# The density of HfTi6C7 (R-3m) as a function of biaxial strain in the (0001) plane

At which biaxial strain in the (0001) plane does the density of HfTi6C7 (R-3m) come to 6.247 g/cm³, within 0.030 g/cm³? We answer this with calculations using PET-OMat-S in UPET. The settings available for the runs were -4.5, -3, -1.5 and 0 %, and no others.

Starting with 0 %, we get 6.177 g/cm³. The value so far is too low. Since stretching a crystal usually lowers its density, the next setting should lie on the side that corrects this, so we try -3 %, which gives 6.442 g/cm³. The target lies between the results at -3 % and 0 %, so we try -1.5 %, which lies between them. It gives 6.307 g/cm³. Between the neighbouring settings -1.5 % and 0 %, the result passes from one side of 6.247 g/cm³ to the other, yet neither value is within the tolerance. We therefore keep -1.5 %, which gives 6.307 g/cm³. A straight line through the two results suggests that the target would be met at about -0.8 %.